This search looks for the share of B replaced by Al at which BP (zinc blende) has a mean nearest-neighbour distance of 2.358 Å, within 0.020 Å. Each run uses PBEsol in Quantum ESPRESSO 7.5. Runs are available only at 0, 33.3, 66.7 and 100 %.

Run one is at 0 % and gives 1.957 Å. The starting setting was the most extreme one available. Its value fell short of the target. Settings on the far side do not exist, so the search moved the other way. With 33.3 %, the value is 2.032 Å. The value moved toward the target but fell short. So the next run goes further, to 66.7 %. It gives 2.113 Å. The result is closer but not yet there. A run further on, at 100 %, gives 2.367 Å. The target of 2.358 Å is reached within the tolerance. The search ends here after four runs.